The task is to find the pressure at which Fe2PBr (R-3m) has a volume per atom of 13.964 Å³, within 0.050 Å³, using revTPSS in VASP 6.6.1. The choice is limited to 0, 3, 6 and 9 GPa, since runs are possible only there.

The first run, at 0 GPa, gives 14.616 Å³.
The value so far is too high. Since pressure lowers the volume per atom, the next setting is 6 GPa, which gives 13.934 Å³.
This is within the tolerance, so the search ends after two runs.
Interpolation between the runs puts exactly 13.964 Å³ at about 5.74 GPa.